I looked for a crystal among 10 crystals that contain aluminium with a shear modulus of 31.43 GPa within 4.00 GPa, calculating one candidate at a time with PBEsol in VASP 6.6.1.

Earlier calculations already give the volume per atom of every candidate. They are listed below.

```
candidate      structure  volume per atom (Å³)
AlFe2Co           P4/mmm                11.327
AlGaIn2Sb4           R3m                31.756
AlGa4P5              R3m                20.160
Al4CN2O            I-42m                10.851
Al3In3SbAs3P2       P31m                25.436
YSc2AlN4          I4/mmm                11.442
Al2InSi3C3N3        P31m                11.073
Al3BiO6               C2                13.822
InAlSb2            I-42d                31.794
Al3BAs2P2           P3m1                19.375
```

The choice of candidates rests on earlier results for crystals that contain aluminium: those with a larger volume per atom mostly have a lower shear modulus.

The first candidate is Al4CN2O, with a shear modulus of 99.02 GPa. Since the value is too high, the next choice is Al3In3SbAs3P2, whose volume per atom is larger at 25.436 Å³. The result is 31.38 GPa. This is the crystal in question. The search is finished after two runs.